Among 11 crystals that contain antimony, I am looking for one with a minimum direct gap of 4.984 eV, within 0.200 eV. I calculate the minimum direct gap one candidate at a time with HSE06@PBE in GPAW. The crystal structures used here had already been relaxed with PBEsol before I ran these calculations. The candidates are listed below with their known values of mean atomic mass.

```
candidate   structure  mean atomic mass (u)
SrCaSb4O12      P-31m                 44.82
Cs3Sb2Cl9        P321                 68.66
K4BeSb2          R-3m                 58.42
SbF3             Pnma                 44.69
LiSbS2           R-3m                 48.21
Ca3SbN          Pm-3m                 51.20
AlIn2Sb2P       I-4m2                 88.52
LaZn2SbO6         R-3                 48.74
Ga5Sb4As          I-4                 91.06
LiZnSb         P6_3mc                 64.69
Ca2SbBr         P-6m2                 70.45
```

Earlier results for crystals that contain antimony indicate that the minimum direct gap tends to be smaller when the mean atomic mass is higher, so I chose candidates with this in mind.

Starting with LiZnSb, I get 0.967 eV for the minimum direct gap.

The value is below the target. I therefore chose SbF3, with its lower mean atomic mass of 44.69 u, and got 6.250 eV.

Drawing a straight line through the two latest results suggests a mean atomic mass of roughly 49.48 u. The closest remaining crystal is LaZn2SbO6, at 48.74 u, which yields 4.653 eV.

From a linear estimate over the last two runs, the mean atomic mass should be about 47.90 u. The closest remaining candidate is LiSbS2 at 48.21 u, which gives 1.455 eV.

For LiSbS2 the value moved the wrong way, contrary to what the rule of thumb suggests. So the mean atomic mass does not decide everything, and I carry on. Since the result is too low, I moved to SrCaSb4O12, whose mean atomic mass is lower at 44.82 u. The result is 4.845 eV.

This is the crystal I was looking for, so the search ends after five runs.